Here is how I found the biaxial strain in the (001) plane at which Sr4P2O (I4/mmm) has a density of 3.569 g/cm³, to within 0.010 g/cm³. All runs were done with PBE in Quantum ESPRESSO 7.5. Bear in mind that the calculations can be set up at 0, +1.5, +3 and +4.5 % and at no other settings.

The first run, at 0 %, gave 3.813 g/cm³.
Since the value was too high and stretching a crystal usually lowers its density, the sensible next step was +3 %. It gave 3.648 g/cm³.
A linear estimate from the last two runs gives roughly +4.4 %, and since +4.5 % is the nearest available setting, I ran that and obtained 3.570 g/cm³.
Since this lies within the tolerance, the search was complete after three runs.